The question was which of these 12 crystals of space group Amm2 reaches a mean nearest-neighbour distance of 2.16 Å, give or take 0.05 Å. I worked through them one by one with optB88-vdW in VASP 6.6.1. I already had the mean atomic mass for all of them:

| candidate | mean atomic mass (u) |
|---|---|
| Hf3Ti2NbN6 | 67 |
| BaSrZn2O4 | 52 |
| MnNi | 57 |
| Ti3Al4Mo3 | 54 |
| Ti3Ag5 | 85 |
| YScSb4 | 103 |
| Nb3B2C | 52 |
| Ta3B2C | 96 |
| BaTiO3 | 47 |
| GaBAsN | 42 |
| Mo3B2C | 54 |
| AlBAsN | 32 |

Among crystals of space group Amm2, a higher mean atomic mass has mostly gone with a larger mean nearest-neighbour distance in earlier results. I let that steer which candidate to try. The first crystal I calculated was Mo3B2C, which gave 1.90 Å. That was too low. I tried Hf3Ti2NbN6 next, with a mean atomic mass of 67 u, which is higher, and found 2.17 Å. So this one fits, and I did not need to look further.